Search among crystals of space group P3m1 that contain sulfur by effective electron mass

Which of 11 crystals of space group P3m1 that contain sulfur has an effective electron mass of 0.50 mₑ, within 0.02 mₑ, is determined by calculating the effective electron mass for one candidate at a time with LDA in FLEUR MaX-R8.1. The calculations were performed on structures relaxed in advance with PBE+D3(BJ). For each candidate, the minimum direct gap has been obtained in earlier calculations. The values are as follows.

| candidate | minimum direct gap (eV) |
|---|---|
| Hf2Sn2SeS7 | 0.95 |
| GaInS2 | 0.71 |
| Sn3SeS5 | 1.00 |
| In4SeS3 | 0.42 |
| ZrHfSn2S8 | 1.44 |
| Hf2SeS3 | 1.21 |
| Ga3InSe2S2 | 0.70 |
| Sn3Se5S | 0.65 |
| Zr2SeS3 | 0.93 |
| ZrSeS | 1.12 |
| Mo2SeS3 | 1.33 |

For crystals of space group P3m1 that contain sulfur, earlier results indicate that the effective electron mass is mostly larger where the minimum direct gap is larger. Candidates are chosen accordingly. A value of 0.58 mₑ is calculated for the first candidate, ZrHfSn2S8. As the last value lies above the target, Mo2SeS3, with a smaller minimum direct gap of 1.33 eV, follows. It yields 0.55 mₑ. A linear estimate from the last two results places the target at a minimum direct gap near 1.15 eV. The closest remaining candidate is ZrSeS, at 1.12 eV, which yields 0.49 mₑ. The result for ZrSeS, 0.49 mₑ, meets the target.